### Finding the pressure that gives Li5BrCl4 (Immm) a chosen band gap

Our target is a band gap of 6.48 eV for Li5BrCl4 (Immm), within 0.06 eV. We vary the pressure and calculate each setting with revPBE in GPAW. Before these calculations, we relax the crystal structures with PBEsol. Runs are available at 0, 2.5, 5, 7.5 and 10 GPa and at no other setting, so the answer must be one of these.

At 0 GPa, our first run yields 5.81 eV. Our first choice is the setting at one end of the range, and the result is too low. Only one side is left to search. We continue with 2.5 GPa, which gives 6.18 eV. We fit a straight line to the last two runs and read off about 4.5 GPa. The run at 5 GPa, nearest to that, gives 6.49 eV. With this value inside the tolerance, the search is complete after three runs.

All runs from the steps above appear below, listed in the order we made them.

```
pressure (GPa)	band gap (eV)
0	5.81
2.5	6.18
5	6.49
```